# Searching crystals of space group F-43m for a target net spin moment per atom

The aim is to find, among 11 crystals of space group F-43m, a crystal whose net spin moment per atom is 0.93 μB within 0.04 μB. We use r2SCAN in VASP and calculate one candidate at a time. From earlier calculations, the candidates have the following mean nearest-neighbour distances.

```
candidate   mean nearest-neighbour distance (Å)
MgCr4CoO8                                  1.98
NaNdMgHg                                   3.30
V4FeS8                                     2.30
Fe2PtSn                                    2.69
NaLaTaFeO6                                 2.13
CoNi2Pd                                    2.50
SrEuZrHfO6                                 2.23
MnNiRhSi                                   2.53
SrZrVPbO6                                  2.12
NaVAgF6                                    2.03
V4GaS8                                     2.29
```

The choice is guided by a trend seen in earlier results for crystals of space group F-43m: a larger mean nearest-neighbour distance mostly means a larger net spin moment per atom.

We start with NaLaTaFeO6, which gives 0.50 μB. Too low, so we pick a larger mean nearest-neighbour distance. For CoNi2Pd, with 2.50 Å, we get 0.92 μB. This crystal is the one we were looking for.